So, for Y2Hf2O7 (Fd-3m): which pressure brings its minimum direct gap to 4.839 eV, to within 0.010 eV? We'll work it out with HSE06@PBE, using GPAW. All structures had already been relaxed with PBEsol before these calculations. We can only run it at 0, 4, 8 and 16 GPa, so those are the settings to pick from.

Starting at 16 GPa, we get 4.694 eV.

Here the first run already used the outermost setting and landed too low. With only one side left to try, we take 4 GPa, and the result is 4.876 eV.

A linear estimate based on the last two runs says about 6.4 GPa. The nearest setting we have is 8 GPa, giving 4.811 eV.

No available setting hits the target. The results for 4 GPa and 8 GPa, which are next to each other, lie on either side of 4.839 eV, but both fall outside the tolerance. The closest is 8 GPa, with 4.811 eV. Linear interpolation between them gives about 6.3 GPa.